The pressure at which the density of SnPb3S4 (Cmmm) reaches 6.97 g/cm³, within 0.03 g/cm³, is determined from PET-OMat-S calculations performed with UPET. Runs could be performed at 0, 1.5, 3, 4.5 and 6 GPa only.

A value of 6.80 g/cm³ results from the initial calculation at 0 GPa. The current value was too low. Given that pressure raises the density, a run at 3 GPa was carried out, and 7.15 g/cm³ was found. A straight line through the last two runs reaches the target at about 1.5 GPa. The nearest available setting, 1.5 GPa, gives 6.97 g/cm³. The result falls within the tolerance, and the search was terminated at this point.